**Setting the density of SrCl2 (fluorite) by adjusting the pressure**

Using UPET at the PET-OMAD-S level, I search for the pressure that brings the density of SrCl2 (fluorite) to 3.198 g/cm³, with a tolerance of 0.006 g/cm³. Only the settings 0, 0.5, 1 and 1.5 GPa could be computed, so the answer has to be chosen from among them.

I begin at 0.5 GPa, where I find 3.238 g/cm³. At this point my result was too high. It is known that pressure raises the density, so the next setting I chose was 0 GPa, and it yielded 3.195 g/cm³.

This is close enough to 3.198 g/cm³ to meet the tolerance, and I stopped there. Between the runs, interpolation gives about 0.035 GPa as the setting for exactly 3.198 g/cm³.